This study addressed the pressure required for a density of 5.84 g/cm³ in Ti3VSi2Ge2 (Pmmm), within 0.02 g/cm³. The density was calculated with PET-OMAD-S using UPET. Only the settings 0, 4, 8 and 12 GPa were available for the calculations.

The first run, at 0 GPa, gave 5.68 g/cm³. It is known that pressure raises the density. As the current value was too low, 4 GPa was tried next and yielded 5.85 g/cm³. This met the target of 5.84 g/cm³ within the tolerance, completing the search after two runs. From interpolation between the runs, the exact target of 5.84 g/cm³ was estimated at about 3.76 GPa.